Among 13 crystals of space group P4mm, we search for one whose density equals 5.6 g/cm³ to within 0.3 g/cm³. Each candidate is calculated in turn with r2SCAN in VASP 6.6.1.

The table below lists the mean atomic mass of each candidate, which is already known.

| candidate | mean atomic mass (u) |
|---|---|
| Ti5Al10Rh | 38 |
| BaCaTi2O6 | 37 |
| MgCdGe2O4 | 43 |
| BaHfSnPbO6 | 74 |
| Y2ScGaN4 | 44 |
| In3Cu3Sn2 | 97 |
| SnPbCl2F2 | 72 |
| TaAlCoIr | 115 |
| InAg9AuSn | 117 |
| NaNbO3 | 33 |
| ZnPbO2 | 76 |
| ZrHf2MoN4 | 75 |
| AlCoCuW | 83 |

Earlier results give a useful pointer here: among crystals of space group P4mm, those with a higher mean atomic mass tend, in most cases, to have a higher density as well. The first candidate is SnPbCl2F2, and its density comes out as 6.0 g/cm³. Since the value is too high, we move to a crystal with a lower mean atomic mass, namely Y2ScGaN4 at 44 u. Its result is 5.6 g/cm³. Since this result falls within the tolerance, this is the crystal that was sought, found after two runs.